**On the biaxial strain in the (0001) plane at which Ga2TeSe (R3m) attains a set band gap**

For Ga2TeSe (R3m), the biaxial strain in the (0001) plane is varied until the band gap equals 0.38 eV within 0.01 eV. All runs use PBE+D3(BJ) in GPAW 26.7.0. No settings other than -1.5, -1, -0.5 and 0 % are available for runs.

At 0 %, the first result is 0.29 eV.

An extreme setting was used first and produced a result below the target. Only one side of the range is left to search. -0.5 % gave 0.37 eV. This is close enough to the target. The search was completed in two runs.